Which of 12 crystals of three elements has a band gap of 4.13 eV, within 0.10 eV? Each candidate is calculated in turn. The calculations use PBEsol0 in VASP. The crystal structures were relaxed beforehand with PBE. Each candidate's mean atomic mass is given in the following table.

```
candidate         structure  mean atomic mass (u)
Sc3AlN4                Pmmm                  27.2
CsPbBr3    cubic perovskite                 116.0
LuScO3                 P3m1                  53.6
SrTiO3     cubic perovskite                  36.7
TiSiO4                   C2                  23.3
BaTiO3                  R3m                  46.6
TaNbO5                   Cm                  50.6
TiSiO4                   P2                  23.3
RbNiI3             P6_3/mmc                 105.0
SnPb2O4            P4_2/mbc                  85.3
BaSnO3     cubic perovskite                  60.8
ZrTi3O8                Cmmm                  30.2
```

Earlier results cover crystals of three elements. In them, a smaller band gap usually accompanies a higher mean atomic mass. That trend guides which candidate comes next.

The search starts with SrTiO3. The result is 3.92 eV. That is too low. The next candidate has a lower mean atomic mass. It is ZrTi3O8, with a mean atomic mass of 30.2 u. It gives 4.08 eV. That is the crystal looked for. No further candidates are needed.